This search goes through 15 crystals that contain gallium to find a minimum direct gap of 2.183 eV, within 0.080 eV. One candidate is calculated at a time, using WC in SIESTA. The structures come from an earlier relaxation with PBE.

The mean atomic mass is already known for every candidate:

```
candidate   structure  mean atomic mass (u)
GaAlSb2           R3m                    85
GaAlN2         Pmn2_1                    31
Ba2TaGaO6      P4/mmm                    62
Ga2SeS         Pmn2_1                    63
AlGaIn2N4          Pm                    48
Al2Ga2AsP3         Cm                    45
Al3GaO6            R3                    25
LuScGa2O6       P-3m1                    46
GaAlP2            R3m                    40
AlGaInP3           Cm                    51
Ga6AsP5            Cm                    54
AlGa2N3          P3m1                    35
K3GaSe3        P2_1/c                    61
GaInO3            R3c                    47
Al2GaInN4          Pm                    37
```

Earlier results for crystals that contain gallium show that those with a higher mean atomic mass mostly have a smaller minimum direct gap. This guides the choice of the next candidate. First comes GaAlN2, with a minimum direct gap of 2.785 eV. Too high. The search moves to a higher mean atomic mass and takes GaAlP2 (40 u). Its result is 1.714 eV. The result is below the target. A crystal with a lower mean atomic mass is next, AlGa2N3 at 35 u, and it gives 2.192 eV. That settles it: this is the crystal that was looked for.